The target is a transverse speed of sound of 2.30 km/s, with a tolerance of 0.10 km/s, and the candidates are 11 crystals with the rock-salt structure. Their transverse speed of sound is calculated one by one with r2SCAN in VASP. For all candidates the mean atomic mass is available in advance, as shown below.

| candidate | mean atomic mass (u) |
|---|---|
| MgS | 28.18 |
| SiSn | 73.40 |
| CaO | 28.04 |
| VC | 31.48 |
| InC | 63.42 |
| KF | 29.05 |
| CaS | 36.07 |
| MnS | 43.50 |
| SrS | 59.84 |
| LaP | 84.94 |
| SnSe | 98.84 |

For crystals with the rock-salt structure, it is known from earlier results that the mean atomic mass and the transverse speed of sound mostly move in opposite directions: those with a higher mean atomic mass tend to have a lower transverse speed of sound. This served as a guide in choosing.

The first calculation is made for LaP and gives 3.08 km/s.

As this is above the target, the next candidate is SnSe, whose mean atomic mass of 98.84 u is higher. Its calculation yields 2.30 km/s.

Since this lies within the tolerance, the crystal in question is the one sought, and the search stops after two runs.